Which of the crystals of space group C2 has the density we want

To find, among 16 crystals of space group C2, the one with a density of 3.111 g/cm³, within 0.200 g/cm³, I calculated the candidates one by one using PBE in GPAW 26.7.0. The mean atomic mass was known beforehand for all candidates, and I have listed it in the table below.

```
candidate      mean atomic mass (u)
K4Na4SiGe3As8                    55
Nb4AsP3                          67
Ti2SiO6                          24
Si2CO6                           18
HfNbSi2Ge2                       79
MgSi2SnO7                        28
Ti2GeO6                          29
CdHg5Se6                        132
Hf2Nb4B5                         71
Ta2NbSi4Ge2                      79
Zn2GeP2I2                        74
GaInTeSe                         98
Hf2Nb4C5                         72
Al2Ag2TeSe3                      79
Ti2SnO6                          34
CoCu2SnSe4                       78
```

Earlier results for crystals of space group C2 show that those with a higher mean atomic mass mostly have a higher density, and I used this to guide the choice.

1. To begin with I took HfNbSi2Ge2, which gave 8.028 g/cm³.
2. That is too high, so next I took a crystal with a lower mean atomic mass: Si2CO6, whose mean atomic mass is 18 u. It gave 2.825 g/cm³.
3. A linear estimate from the last two results gives a mean atomic mass of roughly 21 u, so I took Ti2SiO6, the nearest of those left at 24 u, and got 2.249 g/cm³.
4. The result for Ti2SiO6 moved away from the target, against the rule of thumb, so the mean atomic mass is clearly not all that counts. I carried on with the search from there. Being too low, the result pointed to a crystal with a higher mean atomic mass. That was Ti2SnO6, at 34 u, with a result of 2.889 g/cm³.
5. That is too low, so next I took a crystal with a higher mean atomic mass: K4Na4SiGe3As8, whose mean atomic mass is 55 u. It gave 3.147 g/cm³.

This is therefore the crystal the search was meant to find, reached after five runs.